The question here is which biaxial strain in the (010) plane brings the density of AlGa2P3 (C222) to 3.577 g/cm³, within 0.010 g/cm³. We answer it with PET-OMAD-S calculations in UPET. The possible settings are -3, -1.5, 0, +1.5 and +3 %. Runs at other values are not an option.

We start at 0 % and get 3.548 g/cm³. Physics gives a clear hint here, since stretching a crystal usually lowers its density. As the value so far is too low, the next step is -3 %, which yields 3.664 g/cm³. Since the runs at -3 % and 0 % bracket the target, we try -1.5 %, which lies between them, and get 3.604 g/cm³. The search ends without a match. Settings -1.5 % and 0 % sit next to each other and bracket the target of 3.577 g/cm³, but both results miss it by more than the tolerance. Of the two, -1.5 % comes closer, with 3.604 g/cm³. Drawing a straight line between them puts the target at roughly -0.8 %.

The table below lists every run described above, in the order in which they were made.

```
strain (%),density (g/cm³)
0,3.548
-3,3.664
-1.5,3.604
```